The biaxial strain in the (0001) plane required for a chosen density in MnZnTeO (P3m1)

Our task is to locate the biaxial strain in the (0001) plane that brings the density of MnZnTeO (P3m1) to 5.199 g/cm³, within 0.010 g/cm³, by means of PBE calculations in VASP 6.6.1. The admissible settings for a run are -2, -1, 0, +1 and +2 %. No other values can be treated.

A first calculation at 0 % gives a value of 5.298 g/cm³. We know from physics that stretching a crystal usually lowers its density. With the present value too high, the appropriate next setting is +2 %, and the calculation there gives 5.176 g/cm³. The results at 0 % and +2 % lie on either side of the target, so we choose +1 %, which lies between them. This gives 5.238 g/cm³. The search ends without a suitable setting. The results for +1 % and +2 %, which are adjacent settings, lie on either side of 5.199 g/cm³, yet neither is within the tolerance. Of the two, +2 % comes closest, giving 5.176 g/cm³. Interpolating linearly between them, one would reach the target at about +1.6 %.